Target: a basal-plane product of resistivity and mean free path of 60.69 ×10⁻¹⁶ Ω m² (within 0.60 ×10⁻¹⁶ Ω m²) for LuAuGe (P6_3mc). The pressure is varied and each setting is calculated with PBEsol in VASP 6.6.1. The entries for this crystal cover 0, 4, 8 and 12 GPa and no other settings.

The first run, at 12 GPa, gives 55.53 ×10⁻¹⁶ Ω m². Because the first run, at the end of the range, gave too low a value, all remaining candidates lie on one side. The next is 8 GPa, with a result of 58.69 ×10⁻¹⁶ Ω m².

A straight line through the last two runs reaches the target at about 5.5 GPa. The nearest available setting, 4 GPa, gives 60.70 ×10⁻¹⁶ Ω m². This value is close enough to 60.69 ×10⁻¹⁶ Ω m², so no further runs are needed. Total: three runs.